**Crystals of space group Cmm2 that contain tellurium: screening by band gap**

The band gap of 11 crystals of space group Cmm2 that contain tellurium is calculated one candidate at a time, with r2SCAN in VASP, until one comes within 0.05 eV of 1.96 eV.

The formation energy of each candidate, known from earlier calculations, is listed in the following table.

```
candidate,formation energy (eV/atom)
Be3CdTe2S2,-0.6378
Zn3CdTe2Se2,-0.6600
Mg3CdTe2S2,-1.1382
Zn3CdTe2S2,-0.6787
Zn2BeCdTe2Se2,-0.6337
Zn2CdSnTe2Se2,-0.4694
Zn2CdHgTe2Se2,-0.5390
MgZn2CdTe2Se2,-0.7981
Mg3Zn3Cd2Te8,-0.7386
CdPb3Te2S2,-0.5094
NbCu3Te2S2,-0.5479
```

For crystals of space group Cmm2 that contain tellurium, a higher formation energy has in earlier results usually been accompanied by a smaller band gap. The next candidate was selected accordingly.

The first calculation, for Be3CdTe2S2, yields a band gap of 1.60 eV. The value falls short of the target. The next candidate therefore has a lower formation energy: Mg3Zn3Cd2Te8, at -0.7386 eV/atom, which gives 1.97 eV. This crystal is therefore the one sought.